**Strain along [001] under uniaxial stress as a means to set the maximum zone-centre phonon frequency without LO shift of Be12Pt (I4/mmm)**

At which strain along [001] under uniaxial stress does the maximum zone-centre phonon frequency without LO shift of Be12Pt (I4/mmm) reach 820.04 cm⁻¹, within 2.00 cm⁻¹? We answer this with PBE calculations in the unnamed plane-wave code. The accessible settings are restricted to 0, +0.75, +1.5 and +2.25 %.

The first run, at 0 %, gives 841.33 cm⁻¹. An end setting was tried first, and its result exceeded the target. Settings on one side are left, so +0.75 % is run next, yielding 829.59 cm⁻¹. From a straight line through the last two points, the target lies near +1.36 %. The run at +1.5 %, closest to it, yields 819.04 cm⁻¹. This is within tolerance of the target, and no further runs are needed.